The search covers 12 crystals of space group R3, looking for one with a degree of spin polarisation near the Fermi level of 51.6 %, within 4.0 %. Each candidate is calculated separately with PBE in VASP. The following table lists the mean nearest-neighbour distance of the candidates, known from earlier calculations.

\begin{tabular}{lr}
\hline
candidate & mean nearest-neighbour distance (Å) \\
\hline
Sc2MnFeO6 & 1.990 \\
Co3RuSi4 & 2.324 \\
V2CdGeO6 & 1.924 \\
MnSnSe3 & 2.589 \\
Fe4Si3Sn & 2.345 \\
LaScRu2O6 & 2.089 \\
CdCuGe2O6 & 1.955 \\
MnSnS3 & 2.422 \\
MnSnTe3 & 2.784 \\
TaMnMoP3 & 2.415 \\
Al2RuBiO6 & 1.952 \\
CrFe3O6 & 1.942 \\
\hline
\end{tabular}

Among crystals of space group R3, a larger mean nearest-neighbour distance has mostly gone with a lower degree of spin polarisation near the Fermi level in earlier results, and the search uses this to pick candidates. For Al2RuBiO6, the first candidate, the result is 97.4 %. The result lies above the target. We move to a crystal with a larger mean nearest-neighbour distance, Co3RuSi4 (2.324 Å), and get 49.1 %. The value lies within the tolerance, which makes this crystal the answer to the search.